This experiment searches 12 crystals that contain gallium for a maximum zone-centre phonon frequency without LO shift of 299 cm⁻¹, with a tolerance of 10 cm⁻¹. The maximum zone-centre phonon frequency without LO shift of each candidate is obtained separately with PET-OMat-S+D3(BJ) in UPET 0.3.1.

Below is the known mean atomic mass of every candidate.

\begin{tabular}{lrr}
\hline
candidate & structure & mean atomic mass (u) \\
\hline
GaIn5As5P & P3m1 & 87 \\
YAlGa2N4 & Pm & 39 \\
GaInS2 & P-6m2 & 62 \\
AlGaCu2Te4 & I-4 & 92 \\
AlGa4As4P & Cm & 64 \\
Ga4Se3S & R3m & 68 \\
Ga2SeS & P6\_3mc & 63 \\
Al2GaP2N & P3m1 & 33 \\
Al2Ga2InSb5 & R3m & 92 \\
GaIn2Se3 & C2/m & 89 \\
YGaN2 & I4\_1/amd & 47 \\
GaInSeS & Cm & 74 \\
\hline
\end{tabular}

Within crystals that contain gallium, the mean atomic mass and the maximum zone-centre phonon frequency without LO shift have so far tended to move in opposite directions, those with a higher mean atomic mass mostly having a lower maximum zone-centre phonon frequency without LO shift. This informs the selection. Al2GaP2N is calculated first, giving a maximum zone-centre phonon frequency without LO shift of 574 cm⁻¹. This is too high, so a crystal with a higher mean atomic mass is taken next: Ga4Se3S, with 68 u. It gives 320 cm⁻¹. The last two results, taken on a straight line, point to a mean atomic mass of about 71 u. The next candidate is therefore GaInSeS (74 u), giving 301 cm⁻¹. The result matches the target of 299 cm⁻¹, so this crystal is the one looked for, found after three runs.